We look for a change in volume per atom of -2.8 %, within 0.1 %, among 10 point defects in crystals that contain hafnium. The change in volume per atom is calculated with PBE+D3(BJ) in VASP, one candidate at a time. The table below lists the distance to the site's neighbours for every candidate, taken from earlier calculations.

```
candidate    crystal structure                                           defect  mean distance to neighbours (Å)
ZrHfTeSeS2                  Pm                       Sb-doped, cell of 24 atoms                           2.9157
HfTi4Se7S3                P3m1                                          11.1% P                           2.4156
ZrHf2SeS5                 P3m1                       As-doped, cell of 36 atoms                           2.6480
HfS2                 CdI2 type  8.33% N, +3% biaxial strain in the (0001) plane                           2.0587
HfTeSe                    P3m1                        S-doped, cell of 27 atoms                           2.5293
ZrHfTiSe6                 P3m1                       Sc-doped, cell of 36 atoms                           2.6635
ZrHf2Se3S3                P3m1                        V-doped, cell of 36 atoms                           2.4910
Hf2Sn2Se5S3                 Pm                       Cl-doped, cell of 24 atoms                           2.7463
Hf2Te3Se                  P3m1                       Cl-doped, cell of 24 atoms                           2.7196
Hf3SeS5                   P3m1                       Sb-doped, cell of 36 atoms                           2.9297
```

Earlier results give us a rule of thumb for point defects in crystals that contain hafnium. When the distance to the site's neighbours is larger, the change in volume per atom is mostly larger too. This guides which candidate we try.

First candidate: Sb-doped ZrHfTeSeS2. Its change in volume per atom is 0.1 %. Too high. The next candidate should have a smaller distance to the site's neighbours. We choose HfTi4Se7S3 with 11.1% P, whose distance to the site's neighbours is 2.4156 Å, and get -0.4 %. The result is too high. We move to a smaller distance to the site's neighbours and take HfS2 with 8.33% N (2.0587 Å). It gives -2.8 %. Target met: HfS2 with 8.33% N comes out at -2.8 %. In total we made three runs.